The search covers 10 crystals of two elements and seeks a minimum direct gap of 2.6 eV, within 0.1 eV. Each step is one LAK calculation in VASP. Relaxation of the structures was done first, with HSE06+D3. For all candidates, the mean atomic mass is already available:

\begin{tabular}{lrr}
\hline
candidate & structure & mean atomic mass (u) \\
\hline
CS2 & P4\_2/mnm & 25.4 \\
CO2 & Pa-3 & 14.7 \\
MoSe2 & P6\_3/mmc & 84.6 \\
Sb2Te3 & R-3m & 125.3 \\
Se2C & P4\_2/mnm & 56.7 \\
NiO2 & CdI2 type & 30.2 \\
BiSe2 & C2/m & 122.3 \\
Se2C & rutile & 56.7 \\
Te2C & P4\_2/mnm & 89.1 \\
MoSe2 & R3m & 84.6 \\
\hline
\end{tabular}

The choice uses a trend from earlier results for crystals of two elements: where the mean atomic mass is higher, the minimum direct gap is mostly smaller. For Sb2Te3, the first candidate, the minimum direct gap is 0.2 eV. The value falls short of the target, so the choice moves to a lower mean atomic mass. MoSe2 (P6_3/mmc) (84.6 u) gives 1.6 eV. To raise the result, the next crystal has a lower mean atomic mass: Se2C (P4_2/mnm), 56.7 u, giving 2.6 eV. This matches the target of 2.6 eV, so this crystal is the one sought. The search ends after three runs.